This study identifies, by calculation, the biaxial strain in the (10-10) plane required for the maximum zone-centre phonon frequency without LO shift of SiC (wurtzite) to equal 840 cm⁻¹ within 2 cm⁻¹. All runs use PBEsol as implemented in VASP. Runs are available exclusively at -2.25, -1.5, -0.75 and 0 %, and no intermediate settings were examined.

The search begins at -2.25 %, where the value is 873 cm⁻¹. With the extreme setting yielding an excessive value in the first run, the remaining candidates all lie on a single side. The subsequent calculation at -1.5 % returns 857 cm⁻¹. From a linear estimate through the last two points, the target should lie at roughly -0.70 %. At -0.75 %, the closest available setting, we obtain 841 cm⁻¹. Agreement with 840 cm⁻¹ is thus achieved within the tolerance, concluding the search after three runs.